The aim is to find the share of Y replaced by Lu at which the lattice parameter a of YMgCu (P-62m) equals 7.5455 Å to within 0.0010 Å. I use SevenNet-l3i5 calculations carried out with SevenNet. I could only run calculations at 0, 5.56, 11.11 and 16.67 %, so the answer is restricted to these settings.

I begin at 16.67 %, where I find 7.5253 Å. My first result, obtained at one limit of the settings, was below the target. With only one direction left to explore, I ran 11.11 % next and obtained 7.5343 Å. From a linear estimate based on the last two runs, I expect the target near 4.2 %. I run the closest available setting, 5.56 %, and obtain 7.5388 Å. I continue in the same direction to 0 %, as the previous step was too short. It gives 7.5451 Å. The result agrees with 7.5455 Å within the tolerance, which concluded the search. In total I made four runs.